The target is a minimum direct gap of 2.370 eV for AlAs (wurtzite), within 0.040 eV. The setting to vary is thickness of a film with (10-10) faces. Each run uses PBE in VASP 6.6.1. The settings at which a calculation may be performed are restricted to 3.5, 7, 10.5 and 14 Å.

At 10.5 Å, the first run yields 1.663 eV. Too low so far. One point cannot show the trend. The next run is at 3.5 Å, and it gives 2.389 eV. The value is close enough to the target. No further runs are needed.